To find the biaxial strain in the (0001) plane that gives Hf3Se2S4 (P-3m1) a volume per atom of 22.58 Å³ within 0.03 Å³, I ran PBE+D3(BJ) calculations in VASP. The setup allows runs at 0, +0.5, +1 and +1.5 % and at no other settings.

I started at 0 %, which gives 22.40 Å³. The value so far is too low. Since stretching a crystal usually gives it more volume, the next run was +0.5 %, which gave 22.58 Å³. This meets the target of 22.58 Å³ within the tolerance, and the search stops after two runs.